Finding the biaxial strain in the (001) plane at which Al6PN5 (Cm) reaches a given minimum direct gap

Problem: find the biaxial strain in the (001) plane for which the minimum direct gap of Al6PN5 (Cm) equals 0.950 eV within a tolerance of 0.010 eV. Calculations use r2SCAN in VASP. Before the calculations, each structure was relaxed using PBE. Consider only -3, -2, -1 and 0 %, since runs at any other setting are not possible here.

We begin at −3 % and obtain 0.842 eV. The first value is too low, and it was obtained at an end of the range. Only one direction is left. Setting −1 % gives 1.043 eV. From the last two runs, a linear estimate gives −1.9 %. The run at the nearest setting, −2 %, yields 0.948 eV. The value is accepted. In total, three runs were made.